At which biaxial strain in the (0001) plane does the in-plane stress of TiSe2 (CdI2 type) come to 1.89 GPa, within 0.20 GPa? Calculations with rev-vdW-DF2 in VASP 6.6.1 answer this. The accessible settings are limited to -1.6, -0.8, +0.8 and +1.6 %.

The search starts at −1.6 %, which gives −2.10 GPa.
Status: too low. Because more stretching needs more tensile stress, the search moves to +0.8 %, which yields 1.02 GPa.
Drawing a straight line through the last two points puts the target near +1.47 %. The run at +1.6 %, the closest available setting, gives 2.03 GPa.
This is within tolerance of the target, and the search ends.